### Finding the biaxial strain in the (001) plane that gives Cu3AuSn4 (P2/m) the wanted density

Goal: the biaxial strain in the (001) plane that brings the density of Cu3AuSn4 (P2/m) to 8.675 g/cm³, within 0.007 g/cm³. Each run is a calculation with PBE in VASP. For reference, the settings that can be run are -0.8, 0, +0.8 and +1.6 %. Values in between cannot be computed directly.

Starting at 0 %, the calculation gives 8.729 g/cm³. The value so far is too high. Since stretching a crystal usually lowers its density, the next run moves to +0.8 %, which gives 8.679 g/cm³. With this result inside the tolerance, the search is complete after two runs.